# Searching crystals of four elements for a given effective hole mass

Which of these 13 crystals of four elements has an effective hole mass of 0.419 mₑ, within 0.050 mₑ? We find out by calculating one candidate after another with PBEsol in the unnamed plane-wave code. Here is the band gap of each candidate, known from earlier calculations:

| candidate | band gap (eV) |
|---|---|
| NaLiCu2Se2 (Immm) | 0.793 |
| ZnBeGe2N4 (I-4) | 2.379 |
| Zn4TeSe2S (Cm) | 0.783 |
| Li2HgSiSe4 (I-42m) | 1.250 |
| TaNbBi2O8 (P2) | 2.388 |
| KLiNb2O6 (R3m) | 2.481 |
| Si4GePbN8 (Pm) | 1.523 |
| Mg2TiSnO6 (R3) | 3.166 |
| Ca3ZrHf2O9 (P4/mmm) | 3.459 |
| SrCaZn4P4 (C2/m) | 0.713 |
| YSc2InN4 (P2/m) | 0.705 |
| Ti2GaPt2Sb (I-42d) | 0.737 |
| Zn2AlInO5 (P6_3/mmc) | 1.573 |

Among crystals of four elements, a larger band gap has mostly gone with a larger effective hole mass in earlier results, so the search uses that.

The first run, for Si4GePbN8, gives 1.587 mₑ. Since that is too high, we pick a crystal with a smaller band gap, namely YSc2InN4 at 0.705 eV. It gives 0.393 mₑ. That settles it. This crystal is the one looked for.